Which of 12 crystals that contain manganese has a formation energy of -2.879 eV/atom, within 0.100 eV/atom? The formation energy is calculated with PBE in the unnamed code, one candidate at a time. Known mean nearest-neighbour distance of the candidates, from earlier calculations:

```
candidate              mean nearest-neighbour distance (Å)
MnAl2FeF10 (C2/m)                                    1.842
Mn2FeCo3Ni6 (Pmm2)                                   2.500
K2MgMnF6 (C2/m)                                      2.203
Mn4FeCo4Ni4Cu3 (I4mm)                                2.446
Ba2MnHgS4 (P4/mmm)                                   2.581
MnNi6S8 (Fm-3m)                                      2.345
MnNi2Pt (Pmm2)                                       2.556
MnNi (CsCl type)                                     2.526
MnFeCo6 (Fm-3m)                                      2.505
V2MnCdO7 (C2)                                        1.801
TiMn2MoO6 (R3)                                       1.982
MnNi2Hg (Heusler)                                    2.628
```

In earlier results for crystals that contain manganese, those whose mean nearest-neighbour distance is larger mostly have a higher formation energy. The selection follows this rule, restricted to crystals that contain manganese.

First candidate: Ba2MnHgS4, giving -1.220 eV/atom.

Too high: the search moves to a smaller mean nearest-neighbour distance, choosing K2MgMnF6 (2.203 Å). The result is -2.861 eV/atom.

The search stops here, since this crystal meets the target. Total: two runs.